Search among single layers that contain selenium for a wanted electron affinity

The question was which of 10 single layers that contain selenium would give an electron affinity of 3.61 eV, with a tolerance of 0.06 eV. Candidates were calculated one after the other with PBE+D3(BJ) in GPAW 26.7.0. The crystal structures had been relaxed beforehand with PBEsol. For each candidate, the band gap was available from previous calculations. These values are listed here.

| candidate | band gap (eV) |
|---|---|
| Sb2Se3 | 0.5 |
| Bi2Sb4Se9 | 0.6 |
| Na2SnH6Se6 | 2.0 |
| As2Se3 | 1.6 |
| GaSe | 2.2 |
| Ga2TeSe | 1.7 |
| BiSbSe3 | 0.6 |
| InSe | 1.7 |
| SnSe2 | 0.8 |
| Bi2Se3 | 0.9 |

Among single layers that contain selenium, earlier results indicated that the electron affinity was mostly smaller where the band gap was larger. The search was guided by this.

The calculation for the first candidate, BiSbSe3, gave 4.93 eV. Because the last result was too high, InSe, with a larger band gap of 1.7 eV, was calculated next and gave 4.27 eV. The result was above the target, and we moved to a larger band gap with GaSe (2.2 eV), which gave 3.64 eV. This was the crystal in question, found after three runs.